We look for the biaxial strain in the (001) plane that brings the mean nearest-neighbour distance of Si5Ge4C (I-4m2) to 2.287 Å, with a tolerance of 0.002 Å. Each run uses PBE in VASP 6.6.1. Only the settings -1, 0, +1 and +2 % are available for runs.

The first run, at 0 %, gives 2.297 Å. The current value is too high. From physics we know that stretching a crystal usually moves its atoms apart, so -1 % is the sensible next choice. It yields 2.287 Å. That meets the target within the tolerance. The search ends here, after two runs.